### The pressure at which Sc2AlGaN4 (R3m) reaches a given density

The target is a density of 5.329 g/cm³ for Sc2AlGaN4 (R3m), within 0.009 g/cm³. The setting to vary is the pressure. Each run uses LDA in CP2K. The choice of setting is limited to 0, 3, 6 and 9 GPa.

First run: 0 GPa. Result: 5.144 g/cm³. At this point the value is too low. The next setting follows from a known fact: pressure raises the density. So we take 6 GPa. This gives 5.269 g/cm³.

Draw a straight line through the last two results. It meets the target near 8.9 GPa. So the next run is at 9 GPa, which gives 5.329 g/cm³. That is close enough. The search took three runs.

For reference, the table below shows each run in turn.

| pressure (GPa) | density (g/cm³) |
|---|---|
| 0 | 5.144 |
| 6 | 5.269 |
| 9 | 5.329 |